### Setting the volume per atom of PtSnS4 (P2/m) by pressure

This search uses vdW-DF-cx in SIESTA 5.4.2 to find out at which pressure the volume per atom of PtSnS4 (P2/m) comes to 19.6 Å³, within 0.1 Å³. For this, the options are 0, 1, 2 and 4 GPa, with nothing outside that list.

First up is 0 GPa, giving 20.1 Å³.

So far the result is too high, and pressure lowers the volume per atom. That points to 1 GPa, and the run there gives 19.6 Å³. That is within tolerance of the target, so the search stops here after two runs.